Which of 11 films with (11-20) faces that contain nitrogen has an electron affinity of 4.41 eV, within 0.10 eV? The electron affinity is calculated for one candidate at a time. The calculations use r2SCAN in the unnamed code. Earlier calculations give the band gap of each candidate. The table lists them.

| candidate | crystal structure | film | band gap (eV) |
|---|---|---|---|
| Ga2In2SbAsN2(11-20) | – | 7 Å, Sb at the surface | 0.2 |
| Al2InN3(11-20) | P3m1 | 6.5 Å | 1.6 |
| AlGaPN(11-20) | R3m | 8.6 Å | 0.4 |
| MgGeN2(11-20) | P3m1 | 9.6 Å | 1.2 |
| ScInN2(11-20) | P3m1 | 3.6 Å | 1.8 |
| MgZn2N2(11-20) | P-3m1 | 9.9 Å | 0.8 |
| MgCN2(11-20) | P6_3/mmc | 8.1 Å | 3.6 |
| Y2ScGaN4(11-20) | R3m | 6.6 Å | 1.6 |
| AlGaAsN(11-20) | P3m1 | 9.0 Å | 0.3 |
| Y2GaInN4(11-20) | R-3m | 6.7 Å | 1.0 |
| ScAlGaN3(11-20) | P3m1 | 8.1 Å | 2.2 |

Among films with (11-20) faces that contain nitrogen, a larger band gap mostly goes with a smaller electron affinity. Earlier results show this. We use it to pick the next candidate.

Y2GaInN4(11-20) is calculated first. The result is 2.66 eV. Too low. The next candidate needs a smaller band gap. That is Ga2In2SbAsN2(11-20), at 0.2 eV. Its result is 4.40 eV. That is close enough to 4.41 eV. So this crystal is the answer. It took two runs.